This search goes through 10 sheets that contain tellurium, calculating the minimum direct gap of each in turn with PBE+D3(BJ) in VASP 6.6.1, until one reaches 0.429 eV within 0.050 eV. The mean nearest-neighbour distance of each candidate is known from earlier calculations, as listed below.

| candidate | form | mean nearest-neighbour distance (Å) |
|---|---|---|
| W4TeS7 | single layer | 2.4359 |
| PtTeSe | parallel, Te over Se | 2.5962 |
| Pt4TeSe4S3 | single layer | 2.4586 |
| InTe | parallel, Te over a hollow | 2.8251 |
| GaTe | parallel, Te over a hollow | 2.5609 |
| BiTeCl | 3 layers | 2.9701 |
| In8Te2Se5S | single layer | 2.6646 |
| In2Te5 | 2 layers | 2.8285 |
| MoTeSe | turned 180°, Se over Mo | 2.5987 |
| W3MoTeS7 | single layer | 2.4295 |

Earlier results for sheets that contain tellurium show that those with a larger mean nearest-neighbour distance mostly have a smaller minimum direct gap. This guides the choice.

With W4TeS7 as the starting point, the result is 1.727 eV.

With the value too high, BiTeCl is tried next for its larger mean nearest-neighbour distance of 2.9701 Å. Result: 0.339 eV.

Too low. Turning to a smaller mean nearest-neighbour distance, the next candidate is In2Te5 (2.8285 Å), which gives 1.046 eV.

Outcome: no crystal found. The results and the guiding rule point to a mean nearest-neighbour distance between 2.8285 Å and 2.9701 Å for the wanted crystal, with 0.429 eV as the aim, yet no untried candidate lies in that interval. Runs made: three runs. Closest result: 0.339 eV, for BiTeCl.